We search 11 films that contain aluminium for an electron affinity of 5.03 eV. The tolerance is 0.08 eV. Candidates are calculated one after the other with PBEsol+D3 in GPAW. Before these calculations, all structures had been relaxed with r2SCAN. Earlier calculations give the band gap of each candidate:

| candidate | crystal structure | film | band gap (eV) |
|---|---|---|---|
| GaAlN2(010) | Cm | 7.9 Å | 2.22 |
| Al2InBP4(11-20) | P3m1 | 9.4 Å | 0.92 |
| MgAl2C2(10-11) | P-3m1 | 10.5 Å | 1.64 |
| Al2GaN3(11-20) | P-3m1 | 8.7 Å | 0.58 |
| AlP(110) | zinc blende | 5.8 Å | 0.38 |
| Al2GaAs3(11-20) | P3m1 | 4.0 Å | 1.87 |
| AlGa4As4P(100) | Imm2 | 6.0 Å | 0.34 |
| AlSb(110) | zinc blende | 13.2 Å | 0.70 |
| AlN(10-10) | wurtzite | 16.2 Å | 2.81 |
| InAlSb2(11-20) | R3m | 9.0 Å | 0.87 |
| AlGa4Sb5(100) | Imm2 | 8.7 Å | 0.66 |

This trend holds for films that contain aluminium in earlier results: a larger band gap mostly means a smaller electron affinity. It guides the next choice. A first calculation, for MgAl2C2(10-11), gives 2.00 eV. Below the target, the search moves to a smaller band gap and takes AlP(110) (0.38 eV). This gives 5.08 eV. It meets the target within the tolerance. The search ends after two runs.